This search asks which of 13 crystals that contain zinc has a band gap on the k-point mesh of 2.2 eV, within 0.1 eV. We calculate the band gap on the k-point mesh with PBE+U in VASP 6.6.1, one candidate at a time. Gaps under 0.1 eV are given as zero.

From earlier calculations, the formation energy of every candidate is known:

```
candidate     structure  formation energy (eV/atom)
Ca2GdZn9Co6      P6/mmm                      -0.165
VZnGeO4            Pnma                      -2.021
Zn2CrP2O9            C2                      -2.285
ZnFeS3O8             C2                      -1.601
RbZn3CoF9            P1                      -2.585
Li2V3ZnO8          P31c                      -2.370
Cs2ZnCo2O4         C2/c                      -1.423
Eu2Zn15Ge2         R-3m                      -0.167
Mn5Zn3Ni4O16      P-4m2                      -1.668
La4ZnFeO8            P1                      -3.155
Mn3Zn2InO8         R-3m                      -1.900
ZnCo7O8              Cm                      -1.356
MnZnF5             C2/c                      -2.678
```

Among crystals that contain zinc, a higher formation energy mostly goes with a smaller band gap on the k-point mesh, according to earlier results. The search uses this to pick candidates.

RbZn3CoF9 comes first and gives a band gap on the k-point mesh of 2.7 eV.

That is too high, so the next candidate has a higher formation energy: Zn2CrP2O9, at -2.285 eV/atom. It gives 0.9 eV.

A linear estimate from the last two results places the target near a formation energy of -2.502 eV/atom. The closest remaining candidate is Li2V3ZnO8, at -2.370 eV/atom, which yields 1.8 eV.

The search ends without a match. The results so far and the rule that guides the search indicate that the wanted crystal should have a formation energy between -2.585 eV/atom and -2.370 eV/atom, but no untried candidate falls in that range. The closest result is that of Li2V3ZnO8, at 1.8 eV.